Adjusting the biaxial strain in the (0001) plane until NbCo6W (P-6m2) has the wanted volume per atom

At what biaxial strain in the (0001) plane does NbCo6W (P-6m2) reach a volume per atom of 11.715 Å³, to within 0.040 Å³? I run MACE-MPA-0 calculations in MACE to answer that. I can run the calculations at -2.4, -1.2, 0, +1.2 and +2.4 % and at no other settings.

Starting at 0 %, I get a value of 11.915 Å³. So far the value comes out too high. I choose -1.2 % next because stretching a crystal usually gives it more volume, and it gives 11.727 Å³. This meets the target 11.715 Å³ within the tolerance, so no further runs are needed.